**Exercise: screening films with (11-20) faces for a target electron affinity**

There are 10 candidates, all of them films with (11-20) faces. We want one with an electron affinity of 3.768 eV, accurate to 0.050 eV. The calculations use revPBE, run in GPAW 26.7.0. The crystal structures were relaxed beforehand with PBEsol.

Before starting, we collect the band gap of each candidate. These results come from earlier calculations and appear in the table below.

```
candidate,crystal structure,film,band gap (eV)
AlN(11-20),wurtzite,4.7 Å,2.158
Al2GaP3(11-20),P3m1,3.9 Å,2.186
CdPbSeS(11-20),R3m,8.1 Å,1.319
In2AsP(11-20),P3m1,6.3 Å,1.187
ZnSnTeC(11-20),R3m,7.6 Å,0.467
MgZnHgS3(11-20),P3m1,4.0 Å,2.978
CdZnS2(11-20),P3m1,5.9 Å,2.434
YCuO2(11-20),R-3m,3.5 Å,2.532
CdSiP2(11-20),R3m,7.8 Å,0.534
ZnCdTeSe(11-20),P3m1,6.4 Å,1.986
```

Earlier results give us a guide for films with (11-20) faces. In them, the band gap and the electron affinity mostly move in opposite directions. So a larger band gap points to a smaller electron affinity.

The search begins with AlN(11-20), which gives 3.088 eV.

The last result lies below the target. We pick CdPbSeS(11-20), since its band gap of 1.319 eV is smaller. Its result is 3.433 eV.

A straight line through the last two results puts the target at a band gap of about 0.504 eV. Of the remaining crystals, CdSiP2(11-20) comes nearest, with 0.534 eV. It gives 4.457 eV.

We draw a straight line through the last two results. It reaches the target near a band gap of 1.062 eV. The closest candidate left is In2AsP(11-20) (1.187 eV), which gives 3.968 eV.

Consider the range that the search rule and the earlier results allow. The wanted band gap lies between 1.187 eV and 1.319 eV. We check the untried candidates against this range. None of them falls inside it. The best result remains 3.968 eV, obtained for In2AsP(11-20).